### Finding the shear strain between [001] and [110] that gives Ta (bcc) a chosen mean nearest-neighbour distance

The goal is to find the shear strain between [001] and [110] that gives Ta (bcc) a mean nearest-neighbour distance of 2.7963 Å, within 0.0020 Å. Calculations with PBEsol in ABINIT 10.8.3 are used for this. The calculations can only be done at 0, +1.12, +2.25 and +3.38 %.

At +2.25 %, the first run gives 2.8109 Å. So far the value is too high. A single run cannot show the direction. The next run is at 0 %. It gives 2.8410 Å. Following a straight line through the last two points, the target lies near +3.3 %. The next run is therefore at +3.38 %. It gives 2.7958 Å. This is within the tolerance. The search is complete.